## Biaxial strain in the (010) plane required for a given strain normal to the plane of Li2AlGaO4 (C2/m)

The aim is to find the biaxial strain in the (010) plane at which the strain normal to the plane of Li2AlGaO4 (C2/m) reaches 0.55 %, within 0.10 %. This is determined with PBEsol calculations in VASP. Runs are available at -3, -1.5, +1.5 and +3 % and at no intermediate or further settings.

A first run at +1.5 % results in -0.50 %. So far the result is too low. From physics, a crystal that is stretched in a plane usually gets thinner across it. Accordingly, -3 % was run next, and it gave 1.24 %. A linear estimate from the last two results gives about -1.2 %. The closest setting that can be used is -1.5 %, and it gives 0.58 %. This meets the target within the tolerance. The search stops here, with three runs made in total.